Target: a minimum optical phonon frequency of 75 cm⁻¹, within 5 cm⁻¹, among 9 crystals with the Heusler structure. Each candidate is calculated separately with r2SCAN in GPAW 26.7.0.

For each candidate, the volume per atom from earlier calculations is as follows.

| candidate | volume per atom (Å³) |
|---|---|
| LiAg2Sb | 19.1 |
| LiAl2Pd | 14.0 |
| Li2CdGe | 16.4 |
| Al2CoRu | 12.4 |
| LiInAg2 | 17.7 |
| LiGa2Pd | 14.3 |
| LiIn2Pd | 17.6 |
| LiAl2Cu | 13.5 |
| AlNi2W | 12.6 |

Trend for crystals with the Heusler structure from earlier results: larger volume per atom, mostly lower minimum optical phonon frequency. The search follows this trend.

1. Starting with Al2CoRu gives 236 cm⁻¹.
2. The result is too high. LiAg2Sb, with a larger volume per atom of 19.1 Å³, follows and gives 78 cm⁻¹.

This crystal satisfies the tolerance for the target value 75 cm⁻¹, which ends the search after two runs.